Out of 8 crystals that contain hafnium, I looked for one with a density of states near the Fermi level of 0.55 states/eV per atom, within 0.01 states/eV per atom. Each candidate was calculated in turn using rVV10 in Quantum ESPRESSO 7.5. Before these calculations, the structures were relaxed using a different method, r2SCAN.

The mean atomic mass of each candidate is already known and is listed in the table below.

| candidate | structure | mean atomic mass (u) |
|---|---|---|
| HfPt2 | I4/mmm | 189.6 |
| Hf3C2 | P6_3/mmc | 111.9 |
| HfCu2 | I4/mmm | 101.9 |
| HfVCN | R3m | 63.9 |
| ZrHfTaSi | Pm | 119.7 |
| ZrHfSiGe | Pm | 92.6 |
| Hf2Ti2CN3 | R3m | 63.3 |
| HfAu2 | I4/mmm | 190.8 |

The choice of candidates was guided by earlier results for crystals that contain hafnium, in which a higher mean atomic mass is mostly accompanied by a higher density of states near the Fermi level.

The calculation for Hf2Ti2CN3, the first candidate, gives 0.37 states/eV per atom.

The value is below the target, so the next candidate has a higher mean atomic mass. This is Hf3C2 (111.9 u), which gives 0.28 states/eV per atom.

The result for Hf3C2 moved away from the target, against the rule of thumb, so the mean atomic mass is clearly not all that matters. The search continues below. Since the result is too low, I moved to HfPt2, whose mean atomic mass is higher at 189.6 u, and this gives 0.56 states/eV per atom.

This lies close enough to the target of 0.55 states/eV per atom, so the search ended with this crystal after three runs.